The aim here is to find the biaxial strain in the (001) plane that gives Ca3PCl3 (Pm-3m) a band gap of 2.77 eV within 0.01 eV. All calculations were done with HSE06@PBE in GPAW. All calculations used structures that had previously been relaxed with PBEsol. Only -3, -1.5, 0, +1.5 and +3 % can be used as settings.

I started at 0 %, which gives 2.87 eV.

This is above the target, and a single run does not show which way to go, so I made a second run at +3 %. It gives 2.94 eV.

A straight line through the last two runs reaches the target at about −4.3 %. The nearest available setting is −3 %, which gives 2.66 eV.

Because the results at −3 % and 0 % lie on either side of the target, I tried −1.5 % next. This gives 2.77 eV.

This falls within the tolerance, which ends the search after four runs.